Using HSE06 in VASP, we look for the biaxial strain in its plane at which the ionisation energy of CdF2 (single layer) equals 10.226 eV to within 0.010 eV. All structures used here were first relaxed with PBE. Keep in mind that calculations can be run only at 0, +1, +2 and +3 %, so the answer has to be one of these settings.

A first run at 0 % yields 10.307 eV. Because the first run already sat at the end of the range and came out too high, every remaining setting lies on one side of it. We therefore continued with +2 % and obtained 10.149 eV.

The last two points, joined by a straight line, suggest about +1.0 %. We take the nearest available setting, +1 %, which gives 10.229 eV. This is within the tolerance, so the search ends here.